Using PBEsol in VASP, we look for the biaxial strain in the (0001) plane at which In2O3 (R-3c) has a minimum direct gap of 1.13 eV, give or take 0.01 eV. Calculations are only available at the following settings: -2, -1, 0, +1 and +2 %.

We start at 0 %, which gives 1.18 eV.

Too high so far. Since one run gives no direction, we add a run at +2 % and get 1.06 eV.

A straight line through the last two runs reaches the target at about +0.8 %. The nearest available setting is +1 %, which gives 1.13 eV.

This is close enough to the target of 1.13 eV, and the search ends after three runs.